Among 12 crystals of space group C2, I wanted one with a Debye temperature of 230.17 K, to within 20.00 K. The Debye temperature was calculated with PET-OMat-S+D3(BJ) in UPET 0.3.1 for one candidate at a time.

From earlier calculations I have the mean nearest-neighbour distance for every candidate:

| candidate | mean nearest-neighbour distance (Å) |
|---|---|
| Al3GaRu2 | 2.5639 |
| Al3GaCd2Se8 | 2.4443 |
| Hg6TeS5 | 2.5812 |
| TaNbP2 | 2.5118 |
| TeSe11 | 2.4551 |
| Sc3Ga2InN6 | 2.1619 |
| Al3GaIn2Sb6 | 2.6881 |
| TaNbN2 | 2.2071 |
| Mg2Cd2HgTe5 | 2.7889 |
| Cd2Sn2AsP3 | 2.5425 |
| Cu4SiCS6 | 1.9963 |
| In5As3N2 | 2.3269 |

Among crystals of space group C2, a larger mean nearest-neighbour distance has mostly gone with a lower Debye temperature in earlier results, so I let that guide which candidate to try.

I started with Al3GaRu2, which gives 507.79 K. To bring the value down I chose Mg2Cd2HgTe5, with a larger mean nearest-neighbour distance (2.7889 Å). It gives 145.13 K. A straight line through the last two results puts the target at a mean nearest-neighbour distance of about 2.7361 Å. The nearest candidate left is Al3GaIn2Sb6 (2.6881 Å), and it gives 232.73 K. With 232.73 K, Al3GaIn2Sb6 reaches the target of 230.17 K. I needed three runs.